The task is to find the biaxial strain in its plane at which ZrHfSe2S2 (single layer) has an ionisation energy of 5.803 eV, within 0.010 eV, using PBE calculations in VASP. The calculations can only be run at a fixed set of settings: -1, 0, +1 and +2 %.

To begin with, a calculation at −1 % yields 5.712 eV.

With the first run at a limit of the range and its value too low, the remaining candidates all lie on one side. Trying 0 % next gives 5.806 eV.

That is within the tolerance, so the search ends after two runs.